The search covers 12 crystals that contain tantalum and looks for a formation energy of −2.1823 eV/atom, allowing 0.1000 eV/atom. Candidates are calculated singly with vdW-DF, using SIESTA.

For each candidate, the volume per atom is known from previous calculations. The values are as follows.

| candidate | structure | volume per atom (Å³) |
|---|---|---|
| TaNbW2 | F-43m | 17.394 |
| Li2TaNbO6 | R-3 | 11.156 |
| TaCdO3 | cubic perovskite | 13.286 |
| ZrTa2CN2 | Cm | 12.768 |
| TiTaW2 | Pmmm | 17.051 |
| TaNb | P2_1/m | 18.698 |
| ScTa5 | P-62m | 19.609 |
| YTaO4 | P-4m2 | 12.085 |
| TaW2Mo | F-43m | 16.875 |
| MgTaO3 | cubic perovskite | 13.010 |
| TaN | NiAs type | 11.093 |
| TaHgO3 | cubic perovskite | 13.383 |

The choice is guided by earlier results for crystals that contain tantalum, where the formation energy is mostly higher when the volume per atom is larger. For YTaO4, the first crystal calculated, the formation energy is −3.2877 eV/atom. The result falls short of the target, so the search moves to TaHgO3, whose volume per atom of 13.383 Å³ is larger. It gives −2.2471 eV/atom. The result matches the target of −2.1823 eV/atom within the tolerance, so the search stops with this crystal.